Runs with PBE in VASP 6.6.1 are used to find the pressure at which ZrTa4C5 (R-3m) reaches a lattice parameter a of 3.171 Å. A deviation of up to 0.003 Å is accepted. Calculations are available only at 0, 5, 10 and 15 GPa.

The starting point is 0 GPa. There the value is 3.195 Å. A result that is too high calls for a change of setting. The change is chosen because pressure usually shortens the lattice parameters. 5 GPa is taken next. It yields 3.178 Å. The direction is right, the step too short. The next setting is 10 GPa. It yields 3.162 Å. Between 5 GPa and 10 GPa there is no further setting. Their results enclose the target of 3.171 Å. Neither lies within the tolerance. 5 GPa is closest, with 3.178 Å. The target would be reached at about 7.2 GPa on a straight line.